Finding the strain along [100] under uniaxial stress that gives Ga2O3 (C2/m) a chosen transverse strain

For Ga2O3 (C2/m), the transverse strain should reach 0.395 %, within 0.070 %. The task is to find the strain along [100] under uniaxial stress at which this happens. Each run is a GFN1-xTB calculation in tblite. Runs are possible only at the following settings: -2, -1, +1 and +2 %.

The first run, at -2 %, gives 0.771 %.

So far the result is too high. Since a crystal that is stretched in one direction usually shrinks across it, the next setting should be -1 %. The run with -1 % gives 0.369 %.

This is within the tolerance. The search is complete.

An interpolation between the runs gives about -1.06 % for exactly 0.395 %.